Solving for biaxial strain in the (10-10) plane: the strain normal to the plane of Zn2GeSnO6 (R3)

At which biaxial strain in the (10-10) plane does the strain normal to the plane of Zn2GeSnO6 (R3) reach -1.087 %, within 0.200 %? Rigid-ion Morse calculations in LAMMPS answer this. Only -3, -1.5, +1.5 and +3 % are available as settings for the runs.

The first run, at -1.5 %, gives 1.169 %. We know that a crystal that is stretched in a plane usually gets thinner across it. With the current value too high, this points to +1.5 %, which yields -1.047 %. With this run the target -1.087 % is met within the tolerance. The search is complete after two runs.